The goal is a crystal with a band gap of 2.65 eV. A deviation of up to 0.10 eV is accepted. There are 10 crystals that contain calcium to choose from. We calculate them one by one with LDA in SIESTA 5.4.2. A separate relaxation with HSE06 gave the crystal structures used here. The mean atomic mass of each candidate is already known. The table lists it.

```
candidate    structure  mean atomic mass (u)
Ca2Mg4Se3S3       P2/m                    43
CaAl4As4Se         R3m                    53
CaMg2S3          P-3m1                    31
Ca8Bi3SbO2        Amm2                    79
SrCa4O5           C2/m                    33
Ca8Bi3AsO2        Amm2                    75
CaMg2Se3         P-3m1                    54
Ca8Bi3PO2         Amm2                    72
Ca2Mg4Se3S3       P2/c                    43
CaAl2O4         P2_1/m                    23
```

Earlier work on crystals that contain calcium shows a trend. A higher mean atomic mass mostly comes with a smaller band gap. The next candidate is chosen with this in mind.

Ca8Bi3SbO2 is calculated first. It gives 0.88 eV. The value falls short of the target. A lower mean atomic mass is called for. CaAl4As4Se has 53 u and gives 1.06 eV. This is too low. So a crystal with a lower mean atomic mass is next: CaMg2S3, with a mean atomic mass of 31 u. It gives 2.62 eV. The crystal matches the target within the tolerance. The search ends.